Finding the pressure that gives NdFeO3 (cubic perovskite) its wanted volume per atom

The task: find the pressure that gives NdFeO3 (cubic perovskite) a volume per atom of 10.46 Å³, within 0.04 Å³. We use PBEsol in VASP 6.6.1. The available runs use 0, 5, 10, 15 and 20 GPa, and nothing lies in between.

Starting at 15 GPa, we find 10.01 Å³. So far the value is too low. We know that pressure lowers the volume per atom. This points to 5 GPa as the next setting, and it yields 10.44 Å³. The result falls within the tolerance, which completes the search.